## Si2GeSnO8 (Imm2) and pressure: a step-by-step search for a wanted volume per atom

Our question is at what pressure the volume per atom of Si2GeSnO8 (Imm2) reaches 9.02 Å³, allowing a tolerance of 0.03 Å³. To answer it, we run calculations with PBEsol in GPAW 26.7.0. Only 0, 5, 10 and 15 GPa are available as settings for the runs, and any answer must be chosen from among them.

Our first calculation, at 0 GPa, yields 9.37 Å³. Since the result so far is too high and since pressure lowers the volume per atom, the sensible next step is 5 GPa. Running it gives 9.19 Å³. If we draw a straight line through the two most recent results, it meets the target near 9.7 GPa. We therefore run at 10 GPa, the closest available setting, and get 9.02 Å³. That result is close enough to the target, 9.02 Å³, and the search ends after three runs.